We want to find, among 14 crystals that contain silicon, a crystal whose minimum direct gap is 0.80 eV, allowing 0.20 eV. The minimum direct gap is calculated for one candidate after another with PW91 in Quantum ESPRESSO. The geometry of each crystal comes from an earlier relaxation with PBE. For every candidate we already have the mean atomic mass, and the table gives it.

| candidate | structure | mean atomic mass (u) |
|---|---|---|
| ZrHfSi2O8 | I-4 | 38 |
| SiGe | P3m1 | 50 |
| Si5Ge | P3m1 | 36 |
| SiC | P3m1 | 20 |
| Si4SnC5 | R3m | 29 |
| Si5Ge | P2/m | 36 |
| Si3Ge2C5 | P3m1 | 29 |
| Si3Pb2C5 | P3m1 | 56 |
| HfZn4Si2GeN8 | P1 | 43 |
| SiO2 | P4_12_12 | 20 |
| MgSiN2 | I-42d | 20 |
| MgZnSi2N4 | Pc | 25 |
| SiGeO4 | C2 | 27 |
| SiGe | Pmma | 50 |

Among crystals that contain silicon, a higher mean atomic mass has mostly gone with a smaller minimum direct gap in earlier results. We use this to decide which candidate to try. We start with ZrHfSi2O8, which gives 4.48 eV. Since the value is too high, we pick a candidate with a higher mean atomic mass. That is SiGe (P3m1), at 50 u, which yields 0.91 eV. That matches the target of 0.80 eV, so this crystal is the one sought.